Among 12 crystals that contain zirconium, which one has a volume per atom of 15.1 Å³, to within 0.5 Å³? Each candidate is calculated in turn with PBE, using the unnamed code. The mean atomic mass needs no calculation, as it is known for all candidates. It is shown in the table below.

| candidate | mean atomic mass (u) |
|---|---|
| Zr2In3 (R-3m) | 105 |
| ZrB2 (Pmmn) | 38 |
| ZrAl3N4 (Pm-3m) | 29 |
| Zr3W4Se (P4mm) | 136 |
| Zr3Mn (Cu3Au type) | 82 |
| Zr2F (P4_2/nmc) | 67 |
| Zr2Si2C (P6/mmm) | 50 |
| ZrHfSe3 (R-3) | 101 |
| ZrB (rock salt) | 51 |
| ZrC (NiAs type) | 52 |
| Zr4Ag (I4/mmm) | 95 |
| ZrHf2C3 (C2/m) | 81 |

Previous work on crystals that contain zirconium shows that a higher mean atomic mass mostly comes with a larger volume per atom, which gives us a sensible order in which to try the candidates.

Our first candidate, Zr2In3, gives 24.2 Å³. The value lies above the target, and the next choice is therefore ZrB, with a lower mean atomic mass of 51 u. Its result is 14.8 Å³. The target of 15.1 Å³ is met within the tolerance, so this is the crystal we wanted.